Finding the pressure that gives LaSc2SbO6 (R32) a chosen density

Calculations with PBEsol in VASP 6.6.1 determine the pressure that brings the density of LaSc2SbO6 (R32) to 5.749 g/cm³ within 0.030 g/cm³. The available settings are limited to 0, 4, 8, 12 and 16 GPa.

Starting at 16 GPa, the result is 6.276 g/cm³.
Current value: too high. Because pressure raises the density, the search moves to 12 GPa and obtains 6.160 g/cm³.
A straight line through the last two runs reaches the target at about -2.2 GPa. The nearest available setting, 0 GPa, gives 5.762 g/cm³.
Done: 0 GPa, 5.762 g/cm³, after three runs.